### Pressure needed for a given density in PbS (CsCl type)

For PbS (CsCl type), the aim is to locate the pressure at which the density equals 8.452 g/cm³ within 0.040 g/cm³. The runs below were done with vdW-DF3-opt1 in Quantum ESPRESSO 7.5. Calculations for this entry are available only at 0, 1.5, 3 and 6 GPa.

A first calculation at 3 GPa returns 8.845 g/cm³.

Given that pressure raises the density, a result that is too high calls for a move toward 1.5 GPa. The run there gives 8.663 g/cm³.

A linear estimate from the last two results puts the target near -0.2 GPa, so the next run is at 0 GPa, the closest setting available, and gives 8.466 g/cm³.

This meets the target of 8.452 g/cm³ within the tolerance, and the search is complete.

The runs described above are listed in the table below in the order in which they were made.

| pressure (GPa) | density (g/cm³) |
|---|---|
| 3 | 8.845 |
| 1.5 | 8.663 |
| 0 | 8.466 |